Problem: at which biaxial strain in the (001) plane does the strain normal to the plane of ZnCu2GeSe4 (I-42m) reach 2.3 %, within 0.2 %? I answer this with HISS calculations in the unnamed code. Runs are only possible at -2, -1, +1 and +2 %.

Starting at +1 %, I get -1.2 %.

So far the value is too low. From physics, a crystal that is stretched in a plane usually gets thinner across it. I therefore continue with -1 %, and the result is 1.1 %.

I draw a straight line through the last two results. It meets the target near -2.0 %, so I run at -2 %, the closest setting, and get 2.3 %.

This is within the tolerance, so the search ends here after three runs.

For reference, here are all the runs described above, in the order they were carried out.

\begin{tabular}{lr}
\hline
strain (\%) & normal strain (\%) \\
\hline
1 & -1.2 \\
-1 & 1.1 \\
-2 & 2.3 \\
\hline
\end{tabular}